We look for the strain along [001] under uniaxial stress that gives CdO (rock salt) a mean nearest-neighbour distance of 2.3705 Å, within 0.0070 Å, using MACE-MPA-0 calculations in MACE. The available runs cover -4.5, -3, -1.5 and 0 % and nothing in between.

The search opens at 0 %, where the result is 2.3867 Å. The value so far is too high. Since stretching a crystal usually moves its atoms apart, the next setting to try is -3 %, which gives 2.3151 Å. Since the target falls between the values at -3 % and 0 %, we try -1.5 %, which sits between them, and get 2.3509 Å. No setting reaches the target of 2.3705 Å. It lies between the results for the neighbouring settings -1.5 % and 0 %, but neither is within the tolerance. The closer of the two is 0 %, with 2.3867 Å, and a straight line between the two results meets the target at about -0.7 %.